Using VASP with PBEsol, we search for the biaxial strain in the (001) plane that brings the strain normal to the plane of TaNb3N4 (Imm2) to -1.03 % within 0.20 %. The accessible settings are restricted to -2.4, -1.2, +1.2 and +2.4 %.

At +2.4 %, the result is -1.50 %. With the value too low, the next step follows from physics: a crystal that is stretched in a plane usually gets thinner across it. Hence -1.2 %, giving 0.77 %. From a straight line through the last two points, the target lies near +1.7 %. The run at +1.2 %, closest to it, yields -0.74 %. Between the adjacent settings +1.2 % and +2.4 %, the result crosses the target of -1.03 % without either falling within tolerance. +1.2 % is closest, with -0.74 %. Linear interpolation gives about +1.7 %.